### Selecting a crystal by density of states near the Fermi level from films that contain tantalum

The task is to find, among 13 films that contain tantalum, one with a density of states near the Fermi level of 0.368 states/eV per atom within 0.030 states/eV per atom. Candidates are calculated one by one with PBE in VASP.

The mean nearest-neighbour distance of each candidate is known from earlier calculations and is listed below.

| candidate | crystal structure | film | mean nearest-neighbour distance (Å) |
|---|---|---|---|
| TaNb3(110) | Fm-3m | 7.0 Å | 2.81 |
| Ta3WO8(010) | Cmmm | 7.1 Å | 1.97 |
| TaNb2Mo(010) | – | 9 Å, Ta at the surface | 2.78 |
| Hf3Ta2W5C5(11-20) | – | 8 Å, Ta at the surface | 2.12 |
| TiTaSiGe(100) | Pmmn | 3.6 Å | 2.58 |
| TaAl(11-20) | WC type | 7.3 Å | 2.77 |
| Ta2Nb2PN3(010) | – | 12 Å, P at the surface | 2.08 |
| TaNbMo3(11-20) | R3m | 6.8 Å | 2.69 |
| TaIrSi2(110) | Pmn2_1 | 10.0 Å | 2.45 |
| Ta2VC3(10-10) | P-3m1 | 8.1 Å | 2.04 |
| TaB(001) | rock salt | 9.2 Å | 2.25 |
| TaVN2(11-20) | P-6m2 | 8.6 Å | 2.05 |
| TaSi2(0001) | P6_222 | 11.0 Å | 2.59 |

Earlier results for films that contain tantalum show that those with a larger mean nearest-neighbour distance mostly have a higher density of states near the Fermi level. This guides the choice among the candidates. The calculation for TaSi2(0001) comes first and yields 0.737 states/eV per atom. To lower the result, a crystal with a smaller mean nearest-neighbour distance is taken: TaB(001) (2.25 Å). Its result is 0.205 states/eV per atom. Drawing a straight line through the last two results gives a mean nearest-neighbour distance of about 2.35 Å. TaIrSi2(110), with 2.45 Å, lies nearest and yields 0.469 states/eV per atom. The search ends without a match. From the results so far and the rule that guided the search, the wanted crystal should have a mean nearest-neighbour distance between 2.25 Å and 2.45 Å, yet no untried candidate falls in that range. The closest result was 0.469 states/eV per atom, for TaIrSi2(110).